Band gap among crystals of space group I-42m

For 11 crystals of space group I-42m, the band gap is calculated successively with LAK in VASP 6.6.1 until one is found with a value of 1.82 eV, within 0.10 eV. Prior to these calculations, the structures were relaxed with r2SCAN.

The following table lists the candidates together with their mean atomic mass, which is already known.

| candidate | mean atomic mass (u) |
|---|---|
| Na3AsS4 | 34.02 |
| BaTiAl2O6 | 33.52 |
| Ag3AsS4 | 65.85 |
| CdAu2SiTe4 | 130.60 |
| KNb2BiO6 | 52.99 |
| ZrAl2PbO6 | 44.84 |
| SrAl2SnO6 | 35.63 |
| Ga4AsPN2 | 51.60 |
| Al2SnPbO6 | 47.59 |
| HfAl2PbO6 | 53.56 |
| CdAu2GeTe4 | 136.17 |

In crystals of space group I-42m, a higher mean atomic mass has usually been associated with a smaller band gap. This observation, limited to crystals of space group I-42m, guides the order in which candidates are examined.

The first candidate is KNb2BiO6, and its band gap comes out at 0.00 eV. This result is too low, so a crystal with a lower mean atomic mass is taken next: BaTiAl2O6, whose mean atomic mass is 33.52 u. It gives 1.88 eV. This crystal thus satisfies the condition of the search, which ends here.